Which of 12 crystals of space group P6_3/mmc has a lattice parameter a of 4.04 Å (tolerance 0.02 Å)? Candidates are evaluated sequentially with r2SCAN+D4 in the unnamed plane-wave code.

The candidates and their known mean atomic mass:

```
candidate  mean atomic mass (u)
GaS                       50.89
AlInCu2O5                 38.77
InCuO2                    52.59
AlCuS2                    38.66
Zn2AlInO5                 39.17
CuInS2                    60.62
GaN                       41.87
LiAlS2                    24.51
AlN                       20.49
AlAuS2                    72.02
InSe                      96.90
AlAgS2                    49.74
```

Among crystals of space group P6_3/mmc, previous calculations indicate that those with a higher mean atomic mass mostly have a larger lattice parameter a, which is used to select the next candidate.

1. Initial candidate: GaN, with 3.29 Å.
2. The value falls short of the target. InSe, whose mean atomic mass is higher at 96.90 u, is calculated next. It gives 4.03 Å.

This crystal meets the criterion. The search ends after two runs.